**Finding a target effective hole mass among crystals that contain boron**

The goal is an effective hole mass of 0.23 mₑ, with a tolerance of 0.03 mₑ. We go through 9 crystals that contain boron one at a time and calculate the effective hole mass with PBEsol in ABINIT 10.8.3.

The table below collects the band gap of the candidates from earlier calculations.

```
candidate         band gap (eV)
InB3N4 (P-43m)              3.4
BP (wurtzite)               0.8
GaB3P4 (P-43m)              0.3
Al3InB2P6 (Cm)              0.3
Al2InB3N6 (P31m)            3.1
GaBN2 (P3m1)                3.3
AlB3As4 (P-43m)             0.8
B4P3N (P-43m)               0.5
InBSbP (R3m)                0.4
```

Earlier results for crystals that contain boron show that those with a larger band gap mostly have a larger effective hole mass. This guides the choice of the next candidate.

We start with InB3N4, which gives 1.01 mₑ.

To bring the result down toward the target, we choose a smaller band gap: GaB3P4 with 0.3 eV, giving 0.24 mₑ.

This crystal matches the target of 0.23 mₑ, so no further candidate is needed.